Looking for the share of Pb replaced by Sr that gives PbS (rock salt) a mean nearest-neighbour distance of 2.948 Å (within 0.001 Å). Using LDA in SIESTA. The available settings are 0, 25, 50, 75 and 100 %. Nothing in between can be run.

At 25 % the value is 2.945 Å. Too low. Probe at 0 % to find the direction. It gives 2.940 Å. From a straight line through the last two results: about 40 %. Nearest setting, 50 %, gives 2.948 Å. This is within the tolerance of the target. The search ends.